Among 11 crystals of three elements, one with a minimum direct gap of 3.009 eV to within 0.200 eV was sought. Candidates were calculated one at a time with r2SCAN+D4 in VASP. Before these calculations, the structures had been relaxed with PBEsol. For each candidate, the known mean atomic mass is given in the following table.

```
candidate  structure  mean atomic mass (u)
CsAuI3        I4/mmm                   142
RbBiS2          R-3m                    90
LiBiO3          R-3c                    53
Na3SbS3          R3c                    41
Cd5TeSe4       I-4m2                   101
RbClO4      P4_2/nmc                    31
K3SbS3           R3c                    48
Cu3AgO2         R-3m                    55
BaCd2As2       P-3m1                   102
AlB4N5           R3m                    14
BaCu2S2       I4/mmm                    66
```

Earlier results for crystals of three elements show that those with a higher mean atomic mass mostly have a smaller minimum direct gap. This trend guided the choice of candidates. The first candidate is RbClO4, with a calculated minimum direct gap of 6.287 eV. The value lies above the target. The search therefore moves to Cd5TeSe4, whose mean atomic mass of 101 u is higher, and obtains 0.943 eV. Joining the last two results by a straight line gives an estimated mean atomic mass of about 74 u, and BaCu2S2, with 66 u, is the closest candidate left. Its result is 0.671 eV. With BaCu2S2, the result departs from the target instead of approaching it, so the mean atomic mass cannot be the only factor. Since the value is below the target, the next choice is Na3SbS3, whose mean atomic mass is lower at 41 u. The result is 2.971 eV. Hence this crystal is the one being looked for, and no further candidates need to be examined.